The aim of this part was to find the biaxial strain in the (001) plane at which the density of Ca2Mg2OF6 (Pmmn) reached 3.130 g/cm³, within 0.008 g/cm³. To answer this, calculations were run with PBEsol in VASP 6.6.1. For this question, the available settings were -2, -1, 0, +1 and +2 %, and each run used one of these values.

The first run, at 0 %, gave 3.166 g/cm³. At this point the value was too high. From physics, stretching a crystal usually lowers its density. Following this, +2 % was run next and gave 3.084 g/cm³. From a straight line through the two most recent runs, the target lay at about +0.9 %. The next run was made at +1 %, the nearest available setting, and gave 3.125 g/cm³. The result was within the tolerance, and the search ended here after three runs.